The aim is to find which of 9 crystals of space group Ima2 has a band gap of 5.84 eV, within 0.20 eV. The band gap is calculated with PBE+D3(BJ) in VASP 6.6.1, one candidate at a time.

For each candidate, the volume per atom has already been calculated. These values are given in the table that follows.

| candidate | volume per atom (Å³) |
|---|---|
| SiSeS | 25.5 |
| SiPCl | 24.8 |
| BeBrF | 21.5 |
| SiPI | 28.9 |
| SiPBr | 26.2 |
| GeSeS | 26.9 |
| SiAsCl | 26.7 |
| BeIBr | 30.4 |
| BeBrCl | 24.4 |

Among crystals of space group Ima2, a larger volume per atom has mostly gone with a smaller band gap in earlier results, and the search makes use of this.

The first calculation is made for GeSeS and yields 1.12 eV.

The value falls short of the target. The next choice is BeBrCl, which has a smaller volume per atom of 24.4 Å³, and the calculation gives 5.78 eV.

This is close enough to the target of 5.84 eV, and the search among the crystals ends here.